**Search for a specified formation energy in crystals that contain zinc**

The aim is to find, among 13 crystals that contain zinc, one whose formation energy equals -0.68 eV/atom within 0.09 eV/atom. Candidates are calculated one at a time with MACE-MPA-0+D3(BJ), using MACE. The mean atomic mass, known beforehand for all candidates, is given in the table below.

| candidate | structure | mean atomic mass (u) |
|---|---|---|
| Zn2CdHgSe2S2 | Pm | 83.2 |
| ZnIn2S4 | R3m | 60.5 |
| InGaZnO4 | R3m | 44.8 |
| ZnCdO2 | R3m | 52.4 |
| MgZn4CdO6 | Cm | 41.2 |
| ZnCu2GeTe4 | I-4 | 96.9 |
| Mg5Zn3O8 | R3m | 27.9 |
| MgZn2O3 | P6_3mc | 33.8 |
| Zn2Sn2AsP3 | C2 | 67.0 |
| CsZnCl3 | cubic perovskite | 60.9 |
| MgZn5O6 | P31m | 37.3 |
| Ca3ZnO4 | Pm-3m | 31.2 |
| Zn2Al2GaInO8 | C2/m | 35.5 |

Among crystals that contain zinc, a higher mean atomic mass mostly goes with a higher formation energy, according to earlier results. The search uses this trend.

Zn2Sn2AsP3 is calculated first and gives a formation energy of -0.16 eV/atom. Being above the target, the result calls for a lower mean atomic mass. The next candidate, ZnCdO2 at 52.4 u, gives -1.31 eV/atom. A straight line through the last two results puts the target at a mean atomic mass of about 60.4 u. Of the remaining candidates, ZnIn2S4 comes nearest (60.5 u), and it gives -0.67 eV/atom. This crystal meets the target, and no further candidates are examined.